### Screening crystals of two elements for a wanted volume per atom

Which of 11 crystals of two elements has a volume per atom of 20.31 Å³, within 0.70 Å³? To answer this, candidates are calculated one after another with r2SCAN in VASP. For every candidate, the mean atomic mass is known beforehand, as shown below.

| candidate | structure | mean atomic mass (u) |
|---|---|---|
| AuSn | R-3m | 158 |
| GeSn | Pmma | 96 |
| Mn2Al | I4/mmm | 46 |
| Al3W2 | I4/mmm | 90 |
| WB4 | Immm | 45 |
| RhGe | wurtzite | 88 |
| Ag2Pb | antifluorite | 141 |
| SnC | P3m1 | 65 |
| Cs2O | R-3m | 94 |
| Cu3Sn | Pmmn | 77 |
| BaH2 | Pnma | 46 |

Earlier results for crystals of two elements show that those with a higher mean atomic mass mostly have a larger volume per atom. This was used to guide the choice of the next candidate. For the first candidate, SnC, the result is 16.75 Å³. The result is below the target, so we choose a crystal with a higher mean atomic mass, namely Cu3Sn (77 u). It gives 14.06 Å³. The result for Cu3Sn moved away from the target, against the rule of thumb, so the mean atomic mass is not all that counts. The search continues. Since the value is too low, the next candidate is GeSn, with a higher mean atomic mass of 96 u. Its result is 28.85 Å³. The last two results give a linear estimate of about 85 u for the mean atomic mass. Among the candidates left, RhGe is closest with 88 u, and its result is 20.41 Å³. This crystal is therefore the one the search was looking for.